Search for the thickness of a hydrogen-capped film with (110) faces that gives SiGe (zinc blende) a target electron affinity

At which thickness of a hydrogen-capped film with (110) faces does the electron affinity of SiGe (zinc blende) come to 3.29 eV, within 0.03 eV? Calculations with rSCAN, run in GPAW 26.7.0, are used to answer this. The available settings are limited to 3.9, 5.9, 7.8 and 9.8 Å.

The first run is made at 5.9 Å. Result: 3.13 eV. This is too low. With one run, the direction is not yet known, so a second run is made at 9.8 Å, giving 3.38 eV. The results at 5.9 Å and 9.8 Å bracket the target. At 7.8 Å, in between, 3.29 eV is obtained. This is close enough to the target. The search was completed in three runs.